We want to find the biaxial strain in the (0001) plane that brings the mean nearest-neighbour distance of Fe5Si3 (P6_3/mcm) to 2.29 Å, give or take 0.01 Å, using PBE in Quantum ESPRESSO. Runs can be done at -2, -1, 0, +1 and +2 %, but not at any setting in between or beyond.

We start at 0 % and get 2.32 Å. The current result is too high. Given that stretching a crystal usually moves its atoms apart, the setting −2 % is the sensible next step, and it yields 2.29 Å. This result is close enough, so no further runs are needed.